Search over biaxial strain in the (0001) plane for a target density of W2Mo2Te7Se (P3m1)

The aim was to find the biaxial strain in the (0001) plane at which the density of W2Mo2Te7Se (P3m1) reached 8.95 g/cm³, within 0.02 g/cm³. This was determined by calculations with rev-vdW-DF2 in VASP. Runs were possible only at the following settings: -3, -2, -1 and 0 %.

The initial setting was 0 %, for which 8.56 g/cm³ was obtained. The current value was too low, and because stretching a crystal usually lowers its density, the search turned to the side this implied. At -2 % the result was 8.83 g/cm³. The last two results, joined by a straight line, pointed to roughly -2.9 %. Since -3 % was the nearest available setting, the run was made there, giving 8.96 g/cm³. The value was within the tolerance, so the search concluded after three runs.